# A search among crystals of space group P4/mmm for a chosen density

Among 12 crystals of space group P4/mmm, we look for a density of 4.486 g/cm³, within 0.300 g/cm³. Calculations with PBE in VASP test the candidates one after another. We already have the mean atomic mass for all candidates:

| candidate | mean atomic mass (u) |
|---|---|
| Ga2GeO3 | 43 |
| ScTa3F | 121 |
| CsRu2 | 112 |
| Tl2S3 | 101 |
| SrW3 | 160 |
| ZrAgW | 128 |
| Sn2TeO | 95 |
| Be2CdO3 | 30 |
| AlGa2Sb3 | 89 |
| Cs2NaP | 80 |
| Al4B3Sb | 33 |
| Mg3Sn3N | 63 |

For crystals of space group P4/mmm, earlier results help. When the mean atomic mass is higher, the density is mostly higher as well. The choice follows this trend.

The search begins with Al4B3Sb. It gives 3.596 g/cm³. Below target, so the search turns to a higher mean atomic mass. Mg3Sn3N has 63 u and gives 4.966 g/cm³. A straight line through the last two results puts the target at a mean atomic mass of about 52 u. Of those left, Ga2GeO3 comes nearest, at 43 u. It gives 3.994 g/cm³. Summary of the search: three runs in total, and no crystal found. Judging by the results and the guiding rule, the wanted mean atomic mass lies between 43 u and 63 u. No untried candidate has a value in this interval. Nearest was Mg3Sn3N, with 4.966 g/cm³.